### Search over share of Mg replaced by Zn for a prescribed band gap of Mg2SiSnN4 (I-4)

We sought the share of Mg replaced by Zn at which the band gap of Mg2SiSnN4 (I-4) reaches 1.972 eV, within 0.030 eV, using vdW-DF2 calculations in SIESTA 5.4.2. Prior to these calculations, the geometries were optimised with PBE. Runs are available at 0, 25, 50, 75 and 100 % and at no other settings.

The initial setting of 100 % results in 1.664 eV.

Since the first run was made at an extreme setting and the value obtained was too low, the remaining settings all lie on one side. Of these, 50 % is the next, and it gives 1.957 eV. The target of 1.972 eV is met at 50 %, where the value is 1.957 eV. This required two runs in total.